**Finding the thickness of a film with (11-20) faces at which ScAlInN3 (P3m1) attains a chosen band gap**

At what thickness of a film with (11-20) faces does ScAlInN3 (P3m1) reach a band gap of 0.333 eV, within 0.020 eV? I addressed this with a series of PBE calculations in VASP. Calculations can be carried out only at the following settings: 4.7, 6.3, 7.9 and 9.4 Å.

I began at 9.4 Å and obtained 0.368 eV. Starting from an extreme setting gave a value that was too high. With every remaining setting on one side, 6.3 Å was tried next, and the result was 0.169 eV.

Since the results at 6.3 Å and 9.4 Å bracket the target, I chose 7.9 Å, which lies between them. It gave 0.325 eV. The result agrees with the target within the tolerance, and the search was complete after three runs.